At what biaxial strain in the plane normal to [001] does the volume per atom of SnO2 (rutile) reach 12.13 Å³, within 0.02 Å³? Calculations with LDA in the unnamed plane-wave code are used to answer this. The settings open to calculation are restricted to 0, +0.6, +1.2, +1.8 and +2.4 %.

The search begins at 0 %, which gives 11.86 Å³. The search has so far produced a value that is too low. Because stretching a crystal usually gives it more volume, it proceeds to +0.6 %, where the result is 11.95 Å³. Drawing a straight line through the two latest results gives roughly +1.80 %. The run is made at +1.8 %, the nearest available, and returns 12.14 Å³. That result lies within the tolerance, and the search is complete.